The strain normal to the plane of GaBS2 (P-6m2) depends on the biaxial strain in the (0001) plane. Using LDA in CP2K, we search for the setting that brings it to -0.864 %, within 0.090 %. Each run must use one of the following settings: -2.4, -1.2, +1.2 and +2.4 %.

At -1.2 %, the calculation yields 0.430 %.
Because the current value is too high and a crystal that is stretched in a plane usually gets thinner across it, the setting is moved accordingly. The run at +1.2 % gives -0.436 %.
According to a straight line through the last two points, the target lies at roughly +2.4 %. At +2.4 %, the nearest available setting, the value is -0.872 %.
This agrees with the target of -0.864 % within the tolerance, which concludes the search after three runs.

The following table records each of the preceding runs, arranged in the order in which they were made.

| strain (%) | normal strain (%) |
|---|---|
| -1.2 | 0.430 |
| 1.2 | -0.436 |
| 2.4 | -0.872 |